The question addressed was at which share of Cl replaced by I the Debye temperature of NaCl (rock salt) attains 207.2 K, within 7.0 K. It was answered by PBEsol calculations performed with Quantum ESPRESSO. Calculations can be performed only at the following settings: 0, 25, 50, 75 and 100 %.

The first run, at 75 %, gave 178.8 K. With the value below the target and only one run available, a second point was required. At 50 %, 204.0 K was obtained. The tolerance is met, and the search is concluded with two runs in total.